### Finding the biaxial strain in the (100) plane that gives P2Se5 (Fdd2) a chosen strain normal to the plane

For P2Se5 (Fdd2), the strain normal to the plane should reach -0.536 %, within 0.100 %. The biaxial strain in the (100) plane needed is found with PBEsol in GPAW. Calculations are available only at -2.4, -1.2, +1.2 and +2.4 %.

The search starts at +2.4 %, which gives -1.043 %.

+1.2 % comes next and gives -0.473 %. It was chosen because the value so far is too low and a crystal that is stretched in a plane usually gets thinner across it.

That is close enough to -0.536 %. The search needed two runs in all.